The biaxial strain in the (010) plane at which the minimum direct gap of Sc4InN5 (Immm) comes to 0.609 eV, within 0.010 eV, is sought. Calculations were performed with LDA in SIESTA. No settings other than -1.6, -0.8, 0, +0.8 and +1.6 % were considered in the calculations.

First, a run at 0 % is performed, giving 0.662 eV.

This is too high, and the direction cannot be told from one run, so a second run is made at +0.8 %, giving 0.612 eV.

The deviation from the target is within the tolerance. The search was therefore closed.